The goal is the biaxial strain in the (110) plane that brings the static permittivity of BeO (P4_2/mnm) to 7.7, with a tolerance of 0.1. The runs use r2SCAN in the unnamed plane-wave code. The search is limited to the settings 0, +1.5, +3 and +4.5 %.

At 0 %, the first calculation yields 6.8. An extreme setting gives the first value, and that value is too low. The search therefore continues on the one remaining side with +1.5 %, which returns 7.0.

Since the last step did not go far enough, the next run lies beyond it, at +3 %, and gives 7.3. From a linear estimate on the last two points, the target lies at about +5.0 %. The run at the nearest setting, +4.5 %, gives 7.7. That is within the tolerance, which ends the search after four runs.

The table below gives each run in turn, in the order in which it was made.

```
strain (%),static relative permittivity
0,6.8
1.5,7.0
3,7.3
4.5,7.7
```